**Candidates among crystals that contain calcium for a set formation energy**

Among 10 crystals that contain calcium, we look for one with a formation energy of −2.68 eV/atom ± 0.10 eV/atom. Candidates are calculated one by one with MACE-MPA-0 in MACE.

From earlier calculations, the candidates have the following volumes per atom:

```
candidate   structure  volume per atom (Å³)
Ca8ZnCdO10       R-3m                 13.62
CaHfTiPbO6    P-42_1m                 12.85
Sr7Ca           Fm-3m                 53.41
CaTiO3            R-3                 12.44
Ca2SnPbO6        C2/m                 13.78
CaAlInO4          R3m                 13.01
CaTe4S           Cmcm                 37.18
SrCaTiSnO6       Pmmm                 12.79
CaHfSnPbO6      F-43m                 13.88
BaCa2P2        Cmc2_1                 29.07
```

Earlier calculations on crystals that contain calcium show volumes per atom and formation energies rising mostly together: a larger volume per atom tends to come with a higher formation energy. The search relies on this.

CaTe4S is calculated first and gives −0.39 eV/atom. The value is too high. Moving to a smaller volume per atom, we take CaTiO3, whose volume per atom is 12.44 Å³, and obtain −3.28 eV/atom. A straight line through the last two results puts the target at a volume per atom of about 17.58 Å³. Of the remaining candidates, CaHfSnPbO6 comes nearest (13.88 Å³) and gives −2.48 eV/atom. This is too high, so the next candidate has a smaller volume per atom: SrCaTiSnO6, at 12.79 Å³. It gives −2.76 eV/atom. That matches the target of −2.68 eV/atom, and the search among the crystals stops here.